**Finding the biaxial strain in the (001) plane at which SiGeO4 (P-42_1m) reaches a chosen minimum direct gap**

For SiGeO4 (P-42_1m), the question is what biaxial strain in the (001) plane gives a minimum direct gap of 3.019 eV, within 0.020 eV. Runs at different settings were calculated in VASP with AM05. For the relaxation of the crystal structures, r2SCAN was used, a different method from the one behind these values. Calculations can only be carried out at the following settings: -0.8, 0, +0.8 and +1.6 %.

The search starts at +0.8 %, where the result is 3.073 eV. This is higher than the target. To see which direction helps, a second run is made at 0 %, with a result of 3.166 eV. Following a straight line through the last two points, the target should be reached at about +1.26 %. At +1.6 %, the closest setting available, the result is 2.990 eV. Between +0.8 % and +1.6 % there are no further settings to try, and the target of 3.019 eV lies between their results without either being within the tolerance. The closest result is 2.990 eV, obtained with +1.6 %. A straight line between the two points crosses the target at about +1.32 %.

The following table gathers every run from this section, listed in the order they were made.

```json
[
  {"strain (%)": 0.8, "minimum direct gap (eV)": 3.073},
  {"strain (%)": 0, "minimum direct gap (eV)": 3.166},
  {"strain (%)": 1.6, "minimum direct gap (eV)": 2.990}
]
```